We have 8 crystals of space group P-43m that contain carbon. We want one with an electronic permittivity of 9.42, give or take 0.06. Each candidate is calculated in turn with PBE in VASP. The band gap of every candidate is known from earlier calculations. Here they are.

```
candidate	band gap (eV)
SnC7	1.42
Si3SnC4	1.75
SiC7	2.66
SiGe3C4	1.77
GeC7	2.41
Si3GeC4	1.63
SiGeC4N8	4.40
SiSn3C4	1.59
```

Earlier results for crystals of space group P-43m that contain carbon show a trend. Those with a larger band gap mostly have a lower electronic permittivity. We use this to guide the choice.

We calculate SiGeC4N8 first. Its electronic permittivity is 2.51. The last result is too low. So the next candidate has a smaller band gap: SiSn3C4, at 1.59 eV. It gives 9.44. The target was 9.42. This crystal meets it, so the search stops here.